At which pressure does HfTa3C4 (Pm-3m) reach a density of 13.974 g/cm³, within 0.020 g/cm³? PBE calculations in GPAW answer this. Runs can be made at 0, 2.5, 5 and 7.5 GPa only.

The run at 0 GPa comes out at 13.868 g/cm³. Because pressure raises the density, a value that is too low calls for 5 GPa. Result: 14.090 g/cm³. A linear estimate puts the target at about 2.4 GPa, so 2.5 GPa is next and gives 13.981 g/cm³. This matches 13.974 g/cm³ within the tolerance. The search ends after three runs.